### Which of the crystals that contain nitrogen has the wanted mean nearest-neighbour distance

The task: among 14 crystals that contain nitrogen, find one with a mean nearest-neighbour distance of 2.09 Å, within 0.04 Å. Each candidate is calculated in turn with r2SCAN+D3(BJ) in the unnamed code. The table lists the known mean atomic mass of each candidate:

| candidate | mean atomic mass (u) |
|---|---|
| H4CN2O (P2_1/c) | 7.51 |
| ZnH10C10N2F4 (P2_1/c) | 11.10 |
| ScB5N6 (P3m1) | 15.25 |
| H4SeCN2 (Pmc2_1) | 15.38 |
| H4C9N2O (C2/m) | 9.76 |
| In2PN (P-6m2) | 68.66 |
| Ga2InN3 (I-4m2) | 49.38 |
| Al3Ga2InN6 (P31m) | 34.94 |
| Zr3CN2 (P-3m1) | 52.28 |
| PtH12C12N2Cl4 (P-1) | 16.81 |
| Si3N4 (P6_3/m) | 20.04 |
| AlBPN (P-6m2) | 20.69 |
| CdSiN2 (P-6m2) | 42.13 |
| Sc3Ga2InN6 (R3) | 39.43 |

Earlier results for crystals that contain nitrogen show a trend. Those with a higher mean atomic mass mostly have a larger mean nearest-neighbour distance. This guides the choice.

Candidate one is ScB5N6. Its calculated mean nearest-neighbour distance is 1.55 Å. The value is below the target. Next is CdSiN2, with a higher mean atomic mass of 42.13 u. It gives 2.11 Å. Close enough. This is the crystal with a result near 2.09 Å, and no more candidates are needed.